Calculations with PET-OMat-S, performed in UPET 0.3.1, are used to find the share of In replaced by Al that brings the mean nearest-neighbour distance of In2CuAuTe4 (I-4) to 2.6383 Å within 0.0030 Å. Runs can be carried out at 0, 25, 50, 75 and 100 % and at no other settings.

The first calculation, at 75 %, gives 2.6526 Å. As the value is too high and one run gives no indication of the direction to take, the calculation is repeated at 25 %, yielding 2.6781 Å. The result moved away from the target, and the search is continued in the opposite direction at 100 %, where 2.6404 Å is obtained. Since the deviation from 2.6383 Å is within the tolerance, this setting was accepted and the search was terminated after three runs.